The band gap of Si3Sn (Pmn2_1) is to be brought to 0.30 eV, within 0.02 eV, by choosing the shear strain between [010] and [100]. Calculations use r2SCAN in VASP. Only the settings 0, +1.8, +3.6 and +5.4 % are available for calculation.

Run 1 is at 0 % and gives 0.39 eV. A value that is too high at the end of the range leaves only one direction open. This was the case for the first run. The next run used +3.6 %. The calculation gave 0.35 eV. A larger step in the same direction is needed. The run at +5.4 % gives 0.23 eV. The search ends without a setting that meets the tolerance. The two neighbouring settings +3.6 % and +5.4 % bracket the target of 0.30 eV. Their results both lie outside the tolerance. The closest result is 0.35 eV, obtained with +3.6 %. Interpolating linearly between them gives about +4.4 %.